Let's find which of 13 films that contain tellurium reaches an electron affinity of 4.13 eV, within 0.04 eV. The electron affinity of each candidate comes from LDA in GPAW 26.7.0, one at a time. We took the structures as relaxed with PBEsol and then ran the calculations on them. Earlier calculations give us the band gap for each candidate. They are collected here:

| candidate | crystal structure | film | band gap (eV) |
|---|---|---|---|
| BaCaTe2(110) | – | 10 Å, Ca at the surface | 1.5 |
| SnPb2Te2Se(10-10) | P-3m1 | 15.4 Å | 0.4 |
| TeO2(001) | P4_12_12 | 9.3 Å | 2.4 |
| Sn2PbTe3(001) | – | 10 Å, Sn at the surface | 0.4 |
| GeTe(11-20) | R3m | 12.5 Å | 0.6 |
| Ge2SnPb3Te6(110) | – | 10 Å, Ge at the surface | 0.4 |
| TeS2(10-11) | – | 10 Å, S at the surface | 0.3 |
| SnPbTeSe(11-20) | R3m | 8.8 Å | 0.7 |
| CdHgTeS(11-20) | P3m1 | 6.6 Å | 1.3 |
| Bi4Te3S3(010) | Cm | 4.2 Å | 1.3 |
| InAuTe2(11-20) | P3m1 | 9.1 Å | 0.9 |
| ZnCdTe2(11-20) | R3m | 8.9 Å | 1.6 |
| ZnBe2CdTe3Se(010) | Cm | 10.3 Å | 2.1 |

So for films that contain tellurium, the earlier results suggest a rule: when the band gap is larger, the electron affinity is mostly smaller. We use that to pick candidates. First we calculate BaCaTe2(110). The result is 3.36 eV. The result is below the target, so we pick a crystal with a smaller band gap, namely GeTe(11-20) at 0.6 eV, and get 4.15 eV. This is close enough to the target of 4.13 eV, so the search can stop with this crystal.